This section searches 15 lead-doped crystals for a change in volume per atom of 4.741 % within 0.200 %, calculating one candidate after another with r2SCAN+rVV10 in VASP. Values of distance to the site's neighbours for the candidates, from earlier calculations:

| candidate | crystal structure | defect | mean distance to neighbours (Å) |
|---|---|---|---|
| TiAs | P6_3/mmc | Pb-doped, cell of 32 atoms | 2.80 |
| GeSb4Te7 | P-3m1 | Pb-doped, cell of 48 atoms | 3.17 |
| AlGaPN | P3m1 | Pb-doped, cell of 32 atoms | 2.43 |
| Li3Sb | P6_3/mmc | Pb-doped, cell of 24 atoms | 3.13 |
| GeBi4Se7 | P-3m1 | Pb-doped, cell of 36 atoms | 3.02 |
| Li5In4 | P-3m1 | Pb-doped, cell of 36 atoms | 3.17 |
| Ba2TaAlO6 | P4/mmm | Pb-doped, cell of 40 atoms | 2.28 |
| Sn2Sb2Te4S | P-3m1 | Pb-doped, cell of 36 atoms | 3.19 |
| HfSe2 | CdI2 type | Pb-doped, cell of 27 atoms | 2.83 |
| GeBiSbS4 | R3m | Pb-doped, cell of 28 atoms | 2.90 |
| CsCuO | Cmcm | Pb-doped, cell of 36 atoms | 2.26 |
| Al3GaO6 | R3 | Pb-doped, cell of 40 atoms | 2.24 |
| GeBi4Te7 | P-3m1 | Pb-doped, cell of 36 atoms | 3.21 |
| GeSn | P3m1 | Pb-doped, cell of 24 atoms | 2.82 |
| HgSe | P3_221 | Pb-doped, cell of 24 atoms | 2.98 |

Earlier results for lead-doped crystals show that those with a larger distance to the site's neighbours mostly have a smaller change in volume per atom. This guides the choice of the next candidate.

1. Calculation begins with Pb-doped GeBiSbS4, which gives -0.029 %.
2. The value is below the target, which calls for a smaller distance to the site's neighbours. Pb-doped Al3GaO6, at 2.24 Å, gives 4.799 %.

The tolerance is met, and this crystal is the one looked for. The search took two runs.